### Determination of the pressure at which CuI (zinc blende) attains a target mean nearest-neighbour distance

Target: a mean nearest-neighbour distance of 2.634 Å (tolerance 0.006 Å) for CuI (zinc blende), adjusted through the pressure. Method: PBE+D3, SIESTA 5.4.2. Within this data set, the setting takes the values 0, 2, 4 and 8 GPa only.

The initial calculation at 2 GPa yields 2.599 Å.

The value obtained so far is too low, and pressure usually brings the atoms closer together. The search therefore moved to 0 GPa, where the result is 2.636 Å.

The result agrees with the target of 2.634 Å within the tolerance, so no further runs were made.